### Screening crystals that contain arsenic for a specified Young's modulus

A crystal with a Young's modulus of 94.0 GPa, within 7.0 GPa, was sought among 14 crystals that contain arsenic. The Young's modulus was calculated for one candidate after another with PET-OMAD-S in UPET. Listed below is the volume per atom of each candidate, taken from earlier calculations.

| candidate | volume per atom (Å³) |
|---|---|
| Li2CuAs (P6_3/mmc) | 14.59 |
| Al6Sb5As (Pm) | 28.01 |
| LiMgAs (Pnma) | 19.54 |
| Al4Sb3As (P-43m) | 27.48 |
| NbAsP (Cm) | 16.71 |
| Al2GaAs2P (P3m1) | 21.98 |
| Nb2SbAsO10 (Pm) | 13.19 |
| Ga3InAsN3 (Cm) | 16.25 |
| RuAsS (P2_1/c) | 15.94 |
| InB2Bi2As (Cm) | 21.98 |
| In8As7P (Pm) | 27.89 |
| InBAs2 (R3m) | 20.35 |
| NbVAsP (Imm2) | 15.08 |
| Li4Zn4AsP3 (P-43m) | 15.62 |

Among crystals that contain arsenic, earlier results indicate that the Young's modulus is mostly lower where the volume per atom is larger. This served as a guide in the search. A value of 68.5 GPa was obtained for In8As7P, the first candidate. Too low a result was obtained, and the next candidate, Al2GaAs2P, was picked for its smaller volume per atom of 21.98 Å³. Its result is 97.0 GPa. This lies within the tolerance, and the search was stopped after two runs, with this crystal as the result.